The question is which of 11 crystals of space group Fm-3m has a band gap of 1.25 eV, within 0.10 eV. Candidates were calculated one after another with WC using FLEUR MaX-R8.1. Prior to these calculations, the structures were relaxed with PBEsol. The candidates are listed below together with their known mean atomic mass.

| candidate | mean atomic mass (u) |
|---|---|
| HfRuSn2O6 | 61 |
| K2NbVO6 | 32 |
| Cr3Si | 46 |
| Ca2RuH6 | 21 |
| Ti2GeSnO6 | 38 |
| Sr2RuH6 | 31 |
| Sr2CaMoO6 | 41 |
| Ba2RuH6 | 42 |
| V3Al | 45 |
| Mg2RuH6 | 17 |
| Cs2InAgCl6 | 70 |

In the search, use was made of the tendency, seen in earlier results for crystals of space group Fm-3m, of a higher mean atomic mass to go mostly with a smaller band gap.

The first candidate is V3Al, whose band gap was calculated as 0.00 eV. As the value fell short of the target, Sr2RuH6, whose mean atomic mass is lower at 31 u, was calculated next and gave 2.14 eV. A straight line through the last two results places the target at a mean atomic mass of about 37 u. Of the remaining candidates, Ti2GeSnO6 comes nearest (38 u), and it gave 1.26 eV. The search was accordingly concluded, this crystal being the one that was looked for.